This workflow looks for the biaxial strain in the (001) plane that brings the volume per atom of FeHSe2 (Pnnm) to 14.567 Å³, allowing a deviation of 0.020 Å³, and answers the question with PET-OMat-S calculations in UPET 0.3.1. Runs are possible only at the following settings: 0, +0.8, +1.6 and +2.4 %.

The first run, at 0 %, gives 14.087 Å³. The value obtained so far is too low. Because stretching a crystal usually gives it more volume, the search moves to +1.6 %, which gives 14.406 Å³.

A straight line through the last two runs reaches the target at about +2.41 %. The nearest available setting is +2.4 %, which gives 14.559 Å³. This meets the target within the allowed tolerance, and the search ends with three runs in total.